## Searching crystals of 5 elements for a crystal of given effective hole mass

Among 15 crystals of 5 elements, find one with an effective hole mass of 0.39 mₑ (tolerance 0.06 mₑ). Calculations: r2SCAN in GPAW, one candidate per run. Here are the candidates with their band gap, taken from earlier calculations:

| candidate | structure | band gap (eV) |
|---|---|---|
| Mg3ZnCd4Te5Se3 | Pm | 1.43 |
| Mg2BeCd2HgTe6 | Pm | 1.59 |
| ZrHfSiGeO8 | P2 | 4.75 |
| MgZn2CdSeS3 | Cm | 2.29 |
| YTaSiGeO8 | I-4m2 | 3.91 |
| ScTaVAlO8 | I-4 | 2.62 |
| Cs2SnPbBr4Cl2 | I4/mmm | 1.28 |
| Y4Hf2TiSnO14 | C2/m | 3.55 |
| Al7Ga2InSb6As4 | Pm | 0.77 |
| CsPbHCO3 | P-6m2 | 1.43 |
| Ga2AgAsSeS | C222_1 | 0.53 |
| Mg2Cd2HgTeSe4 | C2 | 1.44 |
| ScAlGaInAs4 | Pm | 1.00 |
| AlGaIn2Sb2As2 | P-4m2 | 0.37 |
| AlGaCu2Te2Se2 | C2 | 0.87 |

Going by past results for crystals of 5 elements, those with a larger band gap mostly show a larger effective hole mass, and the candidate is chosen accordingly.

ScTaVAlO8 goes first and gives an effective hole mass of 1.46 mₑ.

Since the value is too high, the next candidate is Al7Ga2InSb6As4, whose band gap is smaller (0.77 eV). Result: 0.21 mₑ.

Joining the last two results by a straight line, the target falls at a band gap of about 1.04 eV. Next is ScAlGaInAs4, at 1.00 eV: 0.18 mₑ.

ScAlGaInAs4 breaks the rule of thumb and moves away from the target. The band gap isn't everything. As the value fell short of the target, Mg3ZnCd4Te5Se3, whose band gap is larger at 1.43 eV, was calculated next and gave 0.39 mₑ.

It matches 0.39 mₑ, which ends the search after four runs.